# Finding the biaxial strain in the (001) plane that gives Zn3CdO4 (Cm) a set density

This section looks at the density of Zn3CdO4 (Cm). We look for the biaxial strain in the (001) plane where it equals 5.92 g/cm³, within 0.01 g/cm³. All runs use PBEsol in Quantum ESPRESSO. Only the following settings are possible for the runs: 0, +1.2, +2.4 and +3.6 %.

The first result, at +1.2 %, is 6.00 g/cm³. It is known that stretching a crystal usually lowers its density. The current value is too high, so the next setting was +3.6 %. This run gave 5.92 g/cm³. That is close enough to the target of 5.92 g/cm³. The search stops here.